The aim was to find the share of Sr replaced by Mg at which the bulk modulus of SrO (rock salt) reached 111.44 GPa, within 2.00 GPa. This was answered with PBEsol calculations in Quantum ESPRESSO. No runs were possible between or beyond the listed settings, which were 0, 25, 50 and 75 %.

The run at 0 % came first and gave 94.33 GPa. After the first run at an extreme setting gave a value that was too low, the search was limited to settings on one side. The result for 50 % was 111.94 GPa. The result fell within the tolerance, and no further runs were needed.